Finding a crystal with a chosen longitudinal speed of sound among crystals of space group P3m1

Which of 12 crystals of space group P3m1 has a longitudinal speed of sound of 6.31 km/s, within 0.20 km/s? To answer this, the longitudinal speed of sound is calculated for one candidate at a time with PET-OMat-S in UPET.

Previous calculations give the volume per atom for each of the candidates. These values are set out in the table that follows.

| candidate | volume per atom (Å³) |
|---|---|
| HgPbTeSe | 39.27 |
| Cd4TeSe2S | 30.46 |
| In6PN5 | 17.55 |
| Y3Sc2InN6 | 13.36 |
| CoNi2W2Si4 | 14.17 |
| NbMoCN | 10.90 |
| BeCd2Te3 | 31.61 |
| Zn2Cd2SeS3 | 23.98 |
| AlTlAsP | 25.77 |
| Cd6TeSe4S | 30.26 |
| Zr2NbCN2 | 11.98 |
| TaSi7C8 | 10.96 |

For crystals of space group P3m1, previous results indicate that the volume per atom and the longitudinal speed of sound tend to move in opposite directions, a larger volume per atom mostly accompanying a lower longitudinal speed of sound. The next candidate is chosen with this in mind.

Beginning with CoNi2W2Si4, the result is 5.36 km/s.

Too low, so the search moves to a smaller volume per atom. NbMoCN, at 10.90 Å³, yields 8.03 km/s.

A linear estimate from the last two results places the target at a volume per atom of about 13.01 Å³. The nearest remaining candidate is Y3Sc2InN6, at 13.36 Å³, which yields 7.27 km/s.

Summary of the unsuccessful search: according to the rule used and the results to date, the required volume per atom lies between 13.36 Å³ and 14.17 Å³. No candidate left untried falls in that range. Closest value: 5.36 km/s, obtained for CoNi2W2Si4.